Screening of crystals of space group P6/mmm for maximum zone-centre phonon frequency without LO shift

This memo describes a search among 12 crystals of space group P6/mmm for one with a maximum zone-centre phonon frequency without LO shift of 506.7 cm⁻¹, within 30.0 cm⁻¹. Candidates are calculated one by one with PBE in VASP.

Earlier calculations provide the bulk modulus for each candidate. These values are given in the following table.

| candidate | bulk modulus (GPa) |
|---|---|
| Li3P | 29 |
| Li3As | 26 |
| TiB2 | 255 |
| Ag2Hg | 72 |
| HfB2 | 253 |
| ZnBe5 | 108 |
| SrAu2 | 52 |
| TaB2 | 305 |
| NaTl2 | 20 |
| LaH2Cl | 46 |
| ZrB2 | 239 |
| WSe3 | 57 |

Earlier results for crystals of space group P6/mmm show that those with a higher bulk modulus mostly have a higher maximum zone-centre phonon frequency without LO shift. This guides the choice of the next candidate.

The search begins with Li3P. Its maximum zone-centre phonon frequency without LO shift is calculated as 541.5 cm⁻¹.

To lower the result, the next crystal has a lower bulk modulus: NaTl2, at 20 GPa. Its calculation gives 106.0 cm⁻¹.

Since the result falls short of the target, the next candidate should have a higher bulk modulus. This is Li3As (26 GPa), which gives 497.3 cm⁻¹.

This is the crystal in question, and no further candidates are examined.